Among 11 crystals that contain strontium, we looked for a crystal whose formation energy came to −0.79 eV/atom, to within 0.10 eV/atom, running PBEsol in VASP 6.6.1 for one candidate at a time.

From earlier calculations we already had the volume per atom of each candidate, listed below.

| candidate | structure | volume per atom (Å³) |
|---|---|---|
| SrSnP | P4/nmm | 27.7 |
| BaSrHfTiO6 | P4/nmm | 13.2 |
| SrY2B2O7 | R32 | 18.0 |
| BaSrRhO4 | I4mm | 14.3 |
| SrAl2C2 | P-3m1 | 14.0 |
| Sr5Si3 | I4/mcm | 31.1 |
| BaSrHfGeO6 | F-43m | 12.6 |
| SrTi2SnO6 | Fm-3m | 11.9 |
| SrSnO3 | Imma | 13.3 |
| Sr2ZrNbO6 | P4/mmm | 13.5 |
| Sr4Mg2P3Cl3 | C2/m | 27.8 |

Among crystals that contain strontium, earlier results showed a larger volume per atom mostly going with a higher formation energy, and that guided which candidate we picked.

1. We picked SrSnO3 to start with, and it came out at −2.35 eV/atom.
2. It was too low, so we went for a crystal with a larger volume per atom. That was SrSnP, at 27.7 Å³, and it came out at −0.77 eV/atom.

That matched the target of −0.79 eV/atom, and the search ended after two runs.